The aim is to identify, among 12 films with (11-20) faces, a crystal whose ionisation energy is 7.385 eV within 0.090 eV. Calculations with PBE0@PBE in GPAW 26.7.0 are performed on one candidate at a time. The atomic positions and cell shapes were taken from earlier relaxations carried out with PBEsol.

Earlier calculations provide the band gap of each candidate, as listed in the following table.

| candidate | crystal structure | film | band gap (eV) |
|---|---|---|---|
| Cd2SeS(11-20) | P3m1 | 4.2 Å | 3.9 |
| CsRb2K3Br6(11-20) | – | 7 Å, Rb at the surface | 5.7 |
| Cd2PI(11-20) | P3m1 | 8.7 Å | 2.8 |
| MgGeN2(11-20) | P3m1 | 6.4 Å | 3.1 |
| Mg3P2(11-20) | P-3m1 | 6.2 Å | 2.0 |
| LiAlO2(11-20) | R-3m | 9.8 Å | 5.9 |
| AlP(11-20) | wurtzite | 9.7 Å | 3.3 |
| AlBAs2(11-20) | R3m | 5.5 Å | 1.6 |
| Ga3As2P(11-20) | P3m1 | 9.9 Å | 2.1 |
| MgZnO2(11-20) | R3m | 4.9 Å | 4.5 |
| ZrSiC2(11-20) | P6_3mc | 8.2 Å | 2.3 |
| Cd2TeSe(11-20) | P3m1 | 4.4 Å | 3.7 |

In films with (11-20) faces, a larger band gap has usually been associated with a higher ionisation energy. This observation, limited to films with (11-20) faces, guides the order in which candidates are examined.

1. Starting with Cd2SeS(11-20), the calculated ionisation energy amounts to 7.011 eV.
2. As the result is too low, MgZnO2(11-20) is chosen next, its band gap of 4.5 eV being larger. It produces 7.332 eV.

Accordingly, this is the crystal sought, and no further candidates need to be examined.